Searching crystals that contain indium for a target estimated Vickers hardness

Among 9 crystals that contain indium, one with an estimated Vickers hardness of 5.1 GPa, within 0.1 GPa, is sought. Candidates are calculated one at a time with SevenNet-l3i5 in SevenNet 0.13.0. From earlier calculations, the formation energy of every candidate is already known.

```json
[
  {"candidate": "AlGaInP3 (Imm2)", "formation energy (eV/atom)": -0.42},
  {"candidate": "Ga2InSbAs2 (P3m1)", "formation energy (eV/atom)": -0.22},
  {"candidate": "Al5InSb2As4 (C222)", "formation energy (eV/atom)": -0.33},
  {"candidate": "InP (zinc blende)", "formation energy (eV/atom)": -0.22},
  {"candidate": "Ga2InSb3 (Cmc2_1)", "formation energy (eV/atom)": -0.13},
  {"candidate": "Al3GaIn2Sb3As3 (Cm)", "formation energy (eV/atom)": -0.23},
  {"candidate": "In8Sb6AsP (Imm2)", "formation energy (eV/atom)": -0.13},
  {"candidate": "Al3GaIn2As3N3 (Cm)", "formation energy (eV/atom)": -0.26},
  {"candidate": "Ga2In2SbP3 (Cm)", "formation energy (eV/atom)": -0.24}
]
```

For crystals that contain indium, earlier results show that the estimated Vickers hardness is mostly lower when the formation energy is higher, so the next candidate is chosen with that in mind.

Ga2InSb3 comes first. Its estimated Vickers hardness is 2.4 GPa. That is too low, so a crystal with a lower formation energy comes next: Al5InSb2As4, with -0.33 eV/atom. It gives 3.7 GPa. Too low, so the search moves to a lower formation energy. AlGaInP3, at -0.42 eV/atom, gives 5.7 GPa. The results and the rule behind the search point to a formation energy between -0.42 eV/atom and -0.33 eV/atom, and none of the untried candidates lies within that range. Of the crystals computed in three runs, AlGaInP3 came closest, at 5.7 GPa.